Target: lattice parameter a of Mg (hcp) equal to 3.155 Å (tolerance 0.002 Å). Varied: pressure. Method: PBEsol, VASP 6.6.1. Runs exist for 0, 0.5, 1 and 2 GPa only. Other settings are not covered.

A first calculation at 2 GPa gives 3.121 Å. 1 GPa is chosen next. The value so far is too low, and pressure usually shortens the lattice parameters. The run with 1 GPa gives 3.144 Å.

The last two runs, joined by a straight line, give an estimate of 0.52 GPa. At 0.5 GPa, the nearest setting available, the result is 3.156 Å. This value meets the target within the tolerance, and the search is finished after three runs.